Which of 11 crystals that contain titanium has a density of 8.041 g/cm³, within 0.300 g/cm³? I calculate the density one candidate at a time with PET-OMAD-S in UPET 0.3.1.

The mean atomic mass is already known for each candidate, as listed below.

```
candidate      structure  mean atomic mass (u)
Hf3Ti         Cu3Au type                145.83
TiTaGe2             Pmmm                 93.52
Ti3Ta3Cu2Ru4       P-3m1                101.49
Ti2CdPb           I4/mmm                103.84
Zr2HfTi2N5           R3m                 52.67
TiWN2             P4/mmm                 64.93
Ti2CS           P6_3/mmc                 34.95
TiCuIrW             P4mm                121.87
ZrTi5              P-62m                 55.09
TiNbRu2          Heusler                 85.73
Ba2TiVS6           P-3m1                 56.58
```

Earlier results for crystals that contain titanium show that those with a higher mean atomic mass mostly have a higher density. I use this to guide the choice. Starting with Ti3Ta3Cu2Ru4, I obtain 11.475 g/cm³. Above the target, so the next candidate should have a lower mean atomic mass. TiWN2, at 64.93 u, gives 11.213 g/cm³. The result is above the target. Next is Ti2CS, whose mean atomic mass is lower at 34.95 u. It gives 4.803 g/cm³. A straight line through the last two results puts the target at a mean atomic mass of about 50.09 u. Of those left, Zr2HfTi2N5 comes nearest (52.67 u), and it gives 8.157 g/cm³. This crystal meets the target, which ends the search after four runs.